Using VASP 6.6.1 with PBE+D3(BJ), we search for the biaxial strain in the (0001) plane at which the volume per atom of GeSnSe3S (P3m1) equals 22.97 Å³ to within 0.03 Å³. The settings open to us are limited to -2.4, -1.6, -0.8 and 0 %, so only these can be considered.

We begin at -1.6 %, which gives 22.77 Å³. We know that stretching a crystal usually gives it more volume. With the current value too low, this points to -0.8 % as the next setting, and the run there gives 22.97 Å³. The result is within the tolerance of the target value, so no further runs are needed. In total the search took two runs.